Which of 13 films that contain copper has a surface energy of 1.48 J/m², within 0.05 J/m²? The surface energy is calculated with r2SCAN in the unnamed plane-wave code, one candidate at a time.

Values of the mean nearest-neighbour distance from earlier calculations are given below for all candidates.

```json
[
  {"candidate": "Cu2GeS3(100)", "crystal structure": "Imm2", "film": "3.7 Å", "mean nearest-neighbour distance (Å)": 2.178},
  {"candidate": "ScIn2Cu3O6(010)", "crystal structure": "C2/m", "film": "14.8 Å", "mean nearest-neighbour distance (Å)": 1.898},
  {"candidate": "Cu3SbSe4(100)", "crystal structure": "I-42m", "film": "5.6 Å", "mean nearest-neighbour distance (Å)": 2.405},
  {"candidate": "Al5Cu3Ru2(100)", "crystal structure": "C2/m", "film": "18.2 Å", "mean nearest-neighbour distance (Å)": 2.490},
  {"candidate": "CuGeAsSe(11-20)", "crystal structure": "R3m", "film": "7.9 Å", "mean nearest-neighbour distance (Å)": 2.371},
  {"candidate": "Mg2InCuS4(100)", "crystal structure": "I-42m", "film": "14.0 Å", "mean nearest-neighbour distance (Å)": 2.382},
  {"candidate": "Al2NiCu(110)", "crystal structure": "P4/mmm", "film": "10.2 Å", "mean nearest-neighbour distance (Å)": 2.466},
  {"candidate": "MgCu4P2(001)", "crystal structure": "P4_2/mnm", "film": "9.3 Å", "mean nearest-neighbour distance (Å)": 2.311},
  {"candidate": "CuSiAsS(11-20)", "crystal structure": "R3m", "film": "3.8 Å", "mean nearest-neighbour distance (Å)": 2.171},
  {"candidate": "CoCuGe2(100)", "crystal structure": "Pmn2_1", "film": "5.2 Å", "mean nearest-neighbour distance (Å)": 2.302},
  {"candidate": "HfCu2Se3(110)", "crystal structure": "C2/m", "film": "7.5 Å", "mean nearest-neighbour distance (Å)": 2.381},
  {"candidate": "Cu4Pd(010)", "crystal structure": "I4/m", "film": "7.3 Å", "mean nearest-neighbour distance (Å)": 2.510},
  {"candidate": "MgAl2Cu(001)", "crystal structure": "Cmcm", "film": "14.1 Å", "mean nearest-neighbour distance (Å)": 2.525}
]
```

Previous results for films that contain copper relate the two properties. Those with a larger mean nearest-neighbour distance mostly have a higher surface energy, and this directs the choice.

Starting with CuSiAsS(11-20), the result is 0.52 J/m².

A value below the target calls for a larger mean nearest-neighbour distance. The choice is Al2NiCu(110), whose mean nearest-neighbour distance is 2.466 Å, and its result is 1.48 J/m².

The result matches the target of 1.48 J/m² within the tolerance. This crystal is the one looked for.